For SrZrNi4P4 (C2/m), we seek the biaxial strain in the (100) plane at which the mean nearest-neighbour distance equals 2.3615 Å within 0.0005 Å, using PET-OMat-S calculations in UPET 0.3.1. For reference, the available settings are -1.5, -1, -0.5 and 0 %, and no others.

The search starts at -1.5 %, with a result of 2.3583 Å. So far the result is too low, and stretching a crystal usually moves its atoms apart. The search therefore continues with -1 %, and the value becomes 2.3617 Å. With this, the target of 2.3615 Å is reached within the tolerance, and no further runs are needed. For reference, interpolating the results gives about -1.029 % as the setting for exactly 2.3615 Å.